Which of 11 films that contain cadmium has a surface energy of 0.642 J/m², within 0.009 J/m²? The surface energy is calculated with Stillinger-Weber in LAMMPS 22 Jul 2025, one candidate at a time. Values of the mean nearest-neighbour distance are available for all candidates from earlier calculations. They are set out in the following table.

```
candidate             crystal structure    film  mean nearest-neighbour distance (Å)
Zn2CdHg3Se3S3(10-10)               P31m   6.2 Å                                2.455
CdSe(110)                   zinc blende  10.9 Å                                2.620
Cd2HgSeS2(11-20)                   P3m1   8.5 Å                                2.543
CdHgS2(11-20)                      P3m1   8.4 Å                                2.529
Zn2Cd2Te3Se(11-20)                  R3m  11.1 Å                                2.636
Zn4CdTe4Se(100)                    Imm2   8.6 Å                                2.587
CdHg2Te3(010)                      Imm2  20.8 Å                                2.798
Zn3CdSe2S2(11-20)                  P3m1  10.0 Å                                2.409
CdHg4S5(100)                       Imm2   8.3 Å                                2.533
ZnCd2Se2S(100)                    I-4m2  10.5 Å                                2.497
ZnCdSeS(010)                     Pmc2_1  21.1 Å                                2.444
```

Earlier results for films that contain cadmium show that a larger mean nearest-neighbour distance mostly goes with a lower surface energy. This is used to guide the choice of candidates.

1. The first candidate is Zn4CdTe4Se(100), and its surface energy comes out as 0.730 J/m².
2. The value exceeds the target. Next, Zn2Cd2Te3Se(11-20) is chosen for its larger mean nearest-neighbour distance (2.636 Å), and 0.675 J/m² is obtained.
3. Too high a value calls for a larger mean nearest-neighbour distance, and CdHg2Te3(010), with 2.798 Å, is calculated next, yielding 0.421 J/m².

On the basis of the results obtained and the rule by which the search was guided, the wanted crystal is expected to have a mean nearest-neighbour distance between 2.636 Å and 2.798 Å. No untried candidate falls within this range, and the search is therefore closed without a match. The closest result, 0.675 J/m², was obtained for Zn2Cd2Te3Se(11-20).